### The biaxial strain in the (100) plane at which TiO2 (Pnma) reaches the band gap I was after

Using HSE06 in the unnamed code, I looked for the biaxial strain in the (100) plane at which the band gap of TiO2 (Pnma) equals 4.09 eV to within 0.01 eV. Only the following settings could be computed: -1, 0, +1 and +2 %.

At 0 %, the result is 4.13 eV.

Since the value is too high and one run cannot show the direction, I added a run at +2 %. It gives 4.06 eV.

A straight line through the last two runs reaches the target at about +1.1 %. The nearest setting available is +1 %, and it gives 4.09 eV.

That is close enough to the target of 4.09 eV, so the search ends after three runs.